The aim is to find, among 15 crystals that contain gallium, one with a Young's modulus of 248.75 GPa ± 7.00 GPa. Candidates are calculated one by one with PET-MAD-S 1.6 in UPET 0.3.1.

Earlier calculations provide the mean nearest-neighbour distance for all candidates. They are listed here.

<table>
<tr><th>candidate</th><th>structure</th><th>mean nearest-neighbour distance (Å)</th></tr>
<tr><td>Ga5SbAs2P2</td><td>Cm</td><td>2.41</td></tr>
<tr><td>Ga2In2Sb3P</td><td>Fmm2</td><td>2.55</td></tr>
<tr><td>Al2GaInSb4</td><td>P3m1</td><td>2.69</td></tr>
<tr><td>Al3Ga3P2N4</td><td>Cm</td><td>1.99</td></tr>
<tr><td>AlGaBAs3</td><td>P3m1</td><td>2.27</td></tr>
<tr><td>GaIn4As5</td><td>I-4</td><td>2.55</td></tr>
<tr><td>AlGa3InSb5</td><td>R3m</td><td>2.67</td></tr>
<tr><td>Al2GaSbN2</td><td>Cm</td><td>2.05</td></tr>
<tr><td>AlGaInN3</td><td>Pmm2</td><td>1.95</td></tr>
<tr><td>AlGaInSb3</td><td>I4mm</td><td>2.74</td></tr>
<tr><td>Al3Ga2SbP4</td><td>Cm</td><td>2.40</td></tr>
<tr><td>AlGa5As3N3</td><td>Pm</td><td>2.12</td></tr>
<tr><td>GaInS3</td><td>P6_3/mmc</td><td>2.46</td></tr>
<tr><td>Al2GaN3</td><td>I-4m2</td><td>1.90</td></tr>
<tr><td>Ga6Sb5As</td><td>Cm</td><td>2.59</td></tr>
</table>

For crystals that contain gallium, a larger mean nearest-neighbour distance mostly goes with a lower Young's modulus. The choice of candidate follows this. The search begins with Ga5SbAs2P2. The calculated Young's modulus is 103.02 GPa. The value is below the target, so we pick a smaller mean nearest-neighbour distance. Al2GaN3 has 1.90 Å and gives 308.97 GPa. Linear estimate: a mean nearest-neighbour distance of about 2.05 Å. Nearest candidate left: Al2GaSbN2, with 2.05 Å. Result: 174.27 GPa. Too low. Next is AlGaInN3, whose mean nearest-neighbour distance is smaller at 1.95 Å. The result is 244.72 GPa. This crystal matches the target. No further candidates are needed.